**Searching gold-doped crystals for a target change in volume per atom**

The task is to find, among 11 gold-doped crystals, a crystal with a change in volume per atom of 0.752 %, to within 0.100 %. Each candidate is calculated separately with PET-OMat-S in UPET 0.3.1.

The table below lists the distance to the site's neighbours of each candidate from earlier calculations.

```
candidate   crystal structure                      defect  mean distance to neighbours (Å)
BeCdHgSe3                P3m1  Au-doped, cell of 24 atoms                           2.5891
Cu2ZnSnS4                 I-4  Au-doped, cell of 32 atoms                           2.4929
Zn2NiPd                  Pmmm  Au-doped, cell of 32 atoms                           2.7353
MnNiHO3                Cmc2_1  Au-doped, cell of 24 atoms                           2.1860
SmCu4Ag                 F-43m  Au-doped, cell of 24 atoms                           3.0170
SiS2                    I-42d  Au-doped, cell of 24 atoms                           2.3668
MnZn                CsCl type  Au-doped, cell of 32 atoms                           2.7038
TaCo4Mo                 F-43m  Au-doped, cell of 24 atoms                           2.4756
Co2PdPtSi2              P-4m2  Au-doped, cell of 24 atoms                           2.6749
Ti2AlPt2P                 R3m  Au-doped, cell of 24 atoms                           2.6470
NaPd3                  I4/mmm  Au-doped, cell of 32 atoms                           2.8641
```

Earlier results for gold-doped crystals show that those with a larger distance to the site's neighbours mostly have a smaller change in volume per atom. This guides the choice of the next candidate.

We start with Au-doped MnZn and obtain a change in volume per atom of 2.216 %.

This is too high, so the next candidate has a larger distance to the site's neighbours: Au-doped SmCu4Ag, with 3.0170 Å. It gives -0.171 %.

A straight line through the last two results puts the target at a distance to the site's neighbours of about 2.8959 Å. Of those left, Au-doped NaPd3 comes nearest (2.8641 Å), and it gives 0.633 %.

We need a higher value and therefore a smaller distance to the site's neighbours. The next candidate, Au-doped Zn2NiPd (2.7353 Å), yields 0.764 %.

The search ends with this crystal, which meets the target after four runs.